Looking among crystals that contain titanium for a set band gap

Which of 15 crystals that contain titanium has a band gap of 4.4 eV, to within 0.2 eV? The band gap is calculated with PBEsol+DMFT in w2dynamics 1.1.5 on the bands of Quantum ESPRESSO 7.5, one candidate at a time. Before these calculations, each structure was relaxed using HSE06. The DMFT results are for the paramagnetic state at 600 K. The candidates, with their known mean atomic mass:

| candidate | structure | mean atomic mass (u) |
|---|---|---|
| TiGeN2O | Cc | 33 |
| Ti4PdPt3Ge4 | P-43m | 98 |
| TiZn2SnO6 | R3 | 39 |
| TiPtGe | half-Heusler | 105 |
| MgTi2O5 | Cmcm | 25 |
| SrSc2TiO6 | P4/mmm | 32 |
| Mg2HfTiO6 | R3 | 37 |
| MgZrTiO5 | Cmc2_1 | 30 |
| TiNiGe | half-Heusler | 60 |
| Zr3TiO8 | I-42m | 37 |
| TiO2 | Pbcn | 27 |
| La2TiInO6 | R-3 | 54 |
| MgTiO3 | R-3 | 24 |
| TiGeP2O | Cc | 40 |
| TiZnO3 | R3c | 32 |

Earlier results suggest a rule for crystals that contain titanium. Those with a higher mean atomic mass mostly show a smaller band gap, and the next candidate is picked accordingly. The first candidate is TiO2, with a band gap of 4.1 eV. The result falls short. Choosing a lower mean atomic mass leads to MgTiO3 (24 u), which gives 4.9 eV. Since the value is too high, MgTi2O5 is chosen for its higher mean atomic mass of 25 u. Its result is 4.2 eV. This crystal is the one sought. The search is complete after three runs.